Worked exercise: from a list of 12 crystals that contain magnesium, identify one with a minimum direct gap of 2.9 eV, give or take 0.2 eV. The calculations use HSE03 in VASP 6.6.1 and are done one by one. It should be borne in mind that the atomic positions and cell shapes come from a prior relaxation with r2SCAN. The known mean atomic masses of the candidates are these.

| candidate | mean atomic mass (u) |
|---|---|
| Mg2Si (antifluorite) | 25.56 |
| Sr2MgSn2O7 (P-42_1m) | 45.75 |
| Mg6Sb3As (R-3m) | 58.60 |
| Mg2ScTaO6 (P4/mmm) | 37.05 |
| MgCo2O4 (Pmmn) | 29.45 |
| Mg2Cd3O5 (Imm2) | 46.58 |
| Sr2MgPb2O7 (P-42_1m) | 60.49 |
| MgH4Cl2O2 (C2/m) | 14.58 |
| Sr2MgSi2O7 (P-42_1m) | 30.64 |
| MgZnO2 (R3m) | 30.42 |
| MgScSe2I (I-4m2) | 70.82 |
| Mg2ZnCdO4 (P4/mmm) | 36.30 |

Among crystals that contain magnesium, a higher mean atomic mass has mostly gone with a smaller minimum direct gap in earlier results, and this guides which candidate to try.

The first candidate is Sr2MgSi2O7, whose minimum direct gap comes out at 6.3 eV. That is too high, so we turn to a crystal with a higher mean atomic mass: Sr2MgPb2O7, whose mean atomic mass is 60.49 u. It gives 2.6 eV. Drawing a straight line through the two most recent results, we expect the target near a mean atomic mass of 58.07 u. The closest remaining candidate is Mg6Sb3As, at 58.60 u, which yields 0.7 eV. The value for Mg6Sb3As lies further from the target than before. The mean atomic mass is evidently not all that counts, and we proceed. To bring the value up, we move to Mg2ScTaO6, whose mean atomic mass of 37.05 u is lower. Its result is 2.9 eV. This is the crystal we were looking for, so the search ends here.